Which biaxial strain in the (001) plane brings LaInO3 (Pnma) to the target band gap?

At which biaxial strain in the (001) plane does the band gap of LaInO3 (Pnma) come to 2.707 eV, within 0.010 eV? We answer this with PBEsol+D3 calculations in SIESTA. Before these calculations, all structures were relaxed with PBE. The workflow supports runs at -1, 0, +1 and +2 % and at no other settings.

At 0 %, the first run gives 2.630 eV.

The result is too low, and with just one run the direction is unclear. We therefore try +2 %, which gives 2.438 eV.

Following a straight line through the last two runs, the target falls at about -0.8 %. So the next run is at -1 %, the nearest available setting, giving 2.704 eV.

With that, the result is within the tolerance and the search is done.